I am looking for a crystal among 12 crystals that contain manganese whose net spin moment per atom is 0.24 μB, give or take 0.06 μB. Each candidate is calculated separately with r2SCAN in VASP.

The table below lists the mean nearest-neighbour distance of each candidate from earlier calculations.

| candidate | structure | mean nearest-neighbour distance (Å) |
|---|---|---|
| MnAlSbS | R3m | 2.444 |
| Mn2AlGaPb2 | P4mm | 2.740 |
| Mn4Hg2TeSe5 | P3m1 | 2.603 |
| MnNF | Pmn2_1 | 1.894 |
| MnW3B8 | Pm | 1.909 |
| La2MnNiO6 | Fm-3m | 2.058 |
| LiMnF3 | R-3 | 1.993 |
| MnPtBi | P4_2/mmc | 2.792 |
| MnCuO2 | P-1 | 1.855 |
| MgMn6Ge5Sn | P-6m2 | 2.576 |
| MnPbO3 | P6_3/mmc | 2.070 |
| MnCr3Co4Ge4 | C2/m | 2.444 |

For crystals that contain manganese, earlier results link a larger mean nearest-neighbour distance to a larger net spin moment per atom in most cases. That guided which candidate I took. The first candidate is MnPbO3, with a net spin moment per atom of 0.60 μB. Since the result is above the target, I picked a crystal with a smaller mean nearest-neighbour distance: MnCuO2, at 1.855 Å. It gives 0.00 μB. A straight line through the last two results puts the target at a mean nearest-neighbour distance of about 1.941 Å. Of the remaining candidates, MnW3B8 comes nearest (1.909 Å), and it gives 0.25 μB. That matches the target of 0.24 μB, and the search ends after three runs.